**A target formation energy among crystals of space group Immm**

The question is which of 14 crystals of space group Immm has a formation energy of −1.78 eV/atom, within 0.07 eV/atom. We calculate the formation energy one candidate at a time, with PET-OMat-S in UPET 0.3.1. For each candidate the mean nearest-neighbour distance is known from earlier calculations, and the values are as follows.

| candidate | mean nearest-neighbour distance (Å) |
|---|---|
| CuAg3Sn2 | 2.826 |
| Ti2VCN2 | 2.095 |
| Cu4AgCl5 | 2.491 |
| AlMo3 | 2.665 |
| MgAlB4 | 1.976 |
| Ni2Cu3 | 2.479 |
| Hf4TiC5 | 2.276 |
| AgAu2 | 2.921 |
| HgPb2Se3 | 2.970 |
| ZrNbB4 | 2.037 |
| Sc2ZrN3 | 2.266 |
| HfTi2N3 | 2.142 |
| Zr2HfTi2N5 | 2.204 |
| Zr2VC3 | 2.226 |

We are guided by earlier results for crystals of space group Immm, in which those with a larger mean nearest-neighbour distance mostly show a higher formation energy.

The first candidate is AgAu2, and its formation energy comes out as −0.06 eV/atom. The result exceeds the target. Next comes HfTi2N3, with a smaller mean nearest-neighbour distance of 2.142 Å, and it gives −1.78 eV/atom. This crystal satisfies the requirement, and we can stop after two runs.